The pressure at which BP (wurtzite) reaches the wanted lattice parameter a

To find the pressure at which BP (wurtzite) has a lattice parameter a of 3.12 Å (within 0.01 Å), I did a series of PBE+D3(BJ) runs with ABINIT. The calculations can only be run at 0, 2, 4 and 8 GPa.

The first run, at 4 GPa, gave 3.15 Å.

Because pressure usually shortens the lattice parameters, a value that is too high tells you which side of the range to search. I therefore went to 8 GPa and got 3.12 Å.

That falls within the tolerance, so no further runs were needed.